At which biaxial strain in the (10-10) plane does the volume per atom of AlGa3Sb3As (P3m1) come to 28.9 Å³, within 0.1 Å³? Calculations with PBE in VASP answer this. Calculations can be carried out for -2, -1, 0, +1 and +2 % only, and at no other setting.

The first run, at 0 %, gives 28.5 Å³. The current value is too low. Since stretching a crystal usually gives it more volume, the next run uses +1 %. It gives 28.9 Å³. This satisfies the tolerance, so no further runs are needed. Total: two runs.